The goal is the strain along [010] under uniaxial stress at which NaSi2N3 (Cmc2_1) has a band gap of 6.951 eV, to within 0.005 eV. Each run uses GLLB-SC in GPAW. Before these calculations, each structure was relaxed with PBEsol. The available settings are -2.4, -1.6, -0.8 and 0 %. No others can be computed.

The first setting tried is -0.8 %. It yields 6.992 eV. The result lies above the target. Which way to move is not yet clear, so a second run follows at -2.4 %. It gives 7.049 eV. A straight line through the last two runs reaches the target near +0.35 %. The nearest available setting is 0 %, which gives 6.951 eV. The target is 6.951 eV, and this result lies within the tolerance. We stop here.